# MgZn5O6 (R3): mean nearest-neighbour distance controlled by pressure

The aim was to find the pressure for which the mean nearest-neighbour distance of MgZn5O6 (R3) equals 1.9542 Å within 0.0010 Å. All runs used SevenNet-l3i5+D3(BJ) in SevenNet 0.13.0. Calculations are available only at the following settings: 0, 2, 4 and 6 GPa.

The first setting, 4 GPa, gives a value of 1.9631 Å. It is known that pressure usually brings the atoms closer together. As the value so far was too high, the search moved to 6 GPa, where the result was 1.9544 Å. This lies within the tolerance of the target value, and the search therefore stops here.